Using PBE in VASP, I search for the biaxial strain in the (001) plane that gives LaFePtGe2 (I-4m2) a density of states near the Fermi level of 0.884 states/eV per atom, with a tolerance of 0.020 states/eV per atom. Only the following settings can be used for a run: -3, -1.5, 0, +1.5 and +3 %.

At +3 %, the first calculation yields 0.762 states/eV per atom. Because the first run, at the end of the range, gave a value that was too low, I could only move in one direction. I chose +1.5 % and obtained 0.835 states/eV per atom. The straight line through the last two results crosses the target at about +0.5 %. At the nearest setting, 0 %, I get 0.928 states/eV per atom. No setting meets the target. Settings 0 % and +1.5 % are neighbours, and 0.884 states/eV per atom falls between their results, yet both miss by more than the tolerance. I report 0 % as the closest, at 0.928 states/eV per atom, and note that linear interpolation puts the target near +0.7 %.